Searching crystals of four elements for a chosen band gap

Among 16 crystals of four elements, we search for one with a band gap of 3.87 eV, within 0.10 eV, calculating each candidate in turn with HSE06@PBE in GPAW 26.7.0. A prior relaxation with r2SCAN fixes the crystal structures used here.

The mean atomic mass of every candidate is already known, as the table below lists.

```json
[
  {"candidate": "BaCaZr2O6", "structure": "I-42m", "mean atomic mass (u)": 45.59},
  {"candidate": "Ag2GePbSe4", "structure": "Ama2", "mean atomic mass (u)": 101.43},
  {"candidate": "ZrSiGe2O8", "structure": "Pm", "mean atomic mass (u)": 32.71},
  {"candidate": "BaHfSO2", "structure": "P4/mmm", "mean atomic mass (u)": 75.98},
  {"candidate": "Ca10ZnCdO12", "structure": "C2/m", "mean atomic mass (u)": 32.11},
  {"candidate": "KNaIn2Te4", "structure": "I422", "mean atomic mass (u)": 100.27},
  {"candidate": "La3AgSnS7", "structure": "P6_3", "mean atomic mass (u)": 72.31},
  {"candidate": "CsSnI2Br", "structure": "Pmmm", "mean atomic mass (u)": 117.06},
  {"candidate": "ZrSnPb2O6", "structure": "P4mm", "mean atomic mass (u)": 72.03},
  {"candidate": "Cs2Cd2Br3Cl3", "structure": "Pmm2", "mean atomic mass (u)": 83.67},
  {"candidate": "Cs2Pb2Br5Cl", "structure": "I4/mmm", "mean atomic mass (u)": 111.52},
  {"candidate": "LaLuAl2O6", "structure": "Pm", "mean atomic mass (u)": 46.38},
  {"candidate": "MgPb4Se2S3", "structure": "Cm", "mean atomic mass (u)": 110.72},
  {"candidate": "Mg2HfGeO6", "structure": "Cc", "mean atomic mass (u)": 39.57},
  {"candidate": "Al2Ga4AsP5", "structure": "P1", "mean atomic mass (u)": 46.89},
  {"candidate": "MgZnCd2O4", "structure": "Cmc2_1", "mean atomic mass (u)": 47.31}
]
```

Among crystals of four elements, a higher mean atomic mass mostly goes with a smaller band gap, according to earlier results. The search uses this to pick its next candidate.

The search starts with MgZnCd2O4. Its band gap is 2.08 eV.

Since the value lies below the target, we choose Ca10ZnCdO12 for its lower mean atomic mass, 32.11 u. Its result is 4.75 eV.

A straight line through the last two results puts the target at a mean atomic mass of about 37.12 u. Of the remaining candidates, Mg2HfGeO6 comes nearest with 39.57 u, and it gives 4.97 eV.

The value for Mg2HfGeO6 moves the wrong way. Other factors besides the mean atomic mass are at work, so we keep searching. To bring the value down, we try Al2Ga4AsP5, with a mean atomic mass of 46.89 u, which is higher. It returns 2.22 eV.

On a straight line, the target sits at a mean atomic mass around 42.50 u. We pick BaCaZr2O6, whose mean atomic mass of 45.59 u comes closest, and obtain 5.58 eV.

Too high. We turn to LaLuAl2O6, whose mean atomic mass is higher at 46.38 u, and obtain 3.85 eV.

This crystal fits the target, and the search finishes after six runs.